### Search over share of Ga replaced by Al for a chosen band gap in Ga5InN6 (Cm)

The band gap of Ga5InN6 (Cm) is to be brought to 3.563 eV, within 0.080 eV, by adjusting the share of Ga replaced by Al. Each setting is calculated with HSE06@PBE using GPAW 26.7.0. The geometries were taken from an earlier relaxation with PBE. Calculations are available only at the following settings: 0, 40, 60, 80 and 100 %.

A first calculation at 60 % gives 3.190 eV. Too low so far. To find out which way to move, a second run is made at 100 %, and it yields 3.741 eV. A linear estimate based on the last two runs gives about 87 %. Taking the nearest available setting, 80 %, the result is 3.518 eV. This value is acceptable, being within the tolerance, and the search concludes with three runs in all.